## Selecting from crystals of space group Cm by band gap

Among 12 crystals of space group Cm, which has a band gap of 3.92 eV, within 0.20 eV? We calculate the band gap for one candidate after another with mBJ in VASP. The geometries used here come from an earlier relaxation with r2SCAN. The candidates and their known mean atomic masses:

```
candidate     mean atomic mass (u)
MgZnHg6Se2S6                   103
Si2GeC5                         24
MgZnO2                          30
La2SiGeO7                       45
Sc2SiGeO7                       28
Sc5InN6                         35
Y2SiGeO7                        36
Mg2TiSiO6                       22
Ge2Sb2Te3S2                     93
Hf2TiGeO8                       50
Al3GaIn2Sb6                     93
GaIn5Sb3As3                    103
```

Earlier results for crystals of space group Cm show that those with a higher mean atomic mass mostly have a smaller band gap. This guides the choice of the next candidate.

The first run concerns MgZnHg6Se2S6 and gives 1.17 eV.

The result is below target, so a lower mean atomic mass is called for. Hf2TiGeO8 has 50 u and comes out at 3.83 eV.

The condition is satisfied, and the search is complete after two runs.